For Li3SbS3 (R-3), the biaxial strain in the (0001) plane is sought at which the minimum direct gap equals 3.00 eV within a tolerance of 0.01 eV. The calculations use HSE06 in VASP 6.6.1. The crystal structures had previously been relaxed with r2SCAN. At settings other than -2, -1, 0, +1 and +2 %, no runs could be done.

The first run, at 0 %, gives 3.05 eV.

This value is too high. Since a single run does not indicate in which direction to proceed, a second run is made at +2 %. It gives 2.96 eV.

A straight line through the last two runs reaches the target at about +1.1 %. The nearest available setting is +1 %, which gives 3.03 eV.

No available setting meets the tolerance. The target of 3.00 eV lies between the results for the neighbouring settings +1 % and +2 %, of which +1 % comes closer, at 3.03 eV. A straight line through the two results reaches the target near +1.4 %.